The task is to find, among 15 crystals that contain germanium, one with a volume per atom of 20.82 Å³ to within 0.06 Å³. Candidates are calculated one by one with Tersoff in LAMMPS 22 Jul 2025. The following table gives the known mean atomic mass of every candidate.

| candidate | structure | mean atomic mass (u) |
|---|---|---|
| SiGe13 | R3m | 69.4 |
| Si9Ge5 | C2 | 44.0 |
| Si9Ge5 | R3m | 44.0 |
| Si2Ge | C2/c | 42.9 |
| SiGe3 | C2/m | 61.5 |
| Si13Ge3 | Cm | 36.4 |
| SiGe | P-6m2 | 50.4 |
| Si3Ge2 | R-3m | 45.9 |
| Si13Ge3 | Pm | 36.4 |
| SiGe | wurtzite | 50.4 |
| Si7Ge9 | P3m1 | 53.1 |
| Si3Ge2 | C2/m | 45.9 |
| Si11Ge | Cm | 31.8 |
| SiGe3 | P-6m2 | 61.5 |
| Si9Ge5 | Imm2 | 44.0 |

The choice is guided by earlier results for crystals that contain germanium, in which a higher mean atomic mass is mostly accompanied by a larger volume per atom.

The first calculation, for SiGe13, yields 22.43 Å³.

With the result above the target, Si2Ge follows, having a mean atomic mass of 42.9 u, which is lower. Its result is 20.85 Å³.

This crystal meets the target within the tolerance and is the one sought, found after two runs.